Search over share of Lu replaced by Ti for a set bulk modulus of LuN (rock salt)

The question is which share of Lu replaced by Ti brings the bulk modulus of LuN (rock salt) to 208.92 GPa, within 6.00 GPa. Calculations with PBEsol in VASP answer it. The set of possible settings is limited to 0, 25, 50, 75 and 100 %.

At 50 %, the first result is 229.11 GPa. The value exceeds the target. One run cannot show which way to go. A second run at 25 % gives 205.84 GPa.

The value falls inside the tolerance. The search took two runs in all. Exactly 208.92 GPa corresponds to about 28.3 %, by interpolation between runs.